The task is to find the biaxial strain in the (0001) plane at which LiRh (WC type) has a volume per atom of 12.42 Å³, within 0.03 Å³, using r2SCAN calculations in VASP. Here the choice is restricted: a run can be set up at -3, -2, -1 and 0 %, but nowhere else.

The first run, at -2 %, gives 12.63 Å³. It is well established that stretching a crystal usually gives it more volume. Given that the current value is too high, -3 % is the natural next choice, and it yields 12.42 Å³. With that, the target of 12.42 Å³ is met within the tolerance after two runs.